This search concerns Zn4SiGeO8 (I-4). We want its volume per atom to come to 11.712 Å³, within 0.005 Å³, by choosing the strain along [110] under uniaxial stress. Each setting is calculated with r2SCAN in the unnamed plane-wave code. Only a fixed set of settings is available. These are -1, 0, +1 and +2 %.

We start at 0 %. The result is 11.679 Å³.

The result so far is too low. We know that stretching a crystal usually gives it more volume. So the next run uses +1 %. It gives 11.711 Å³. The tolerance is met. The search took two runs in total.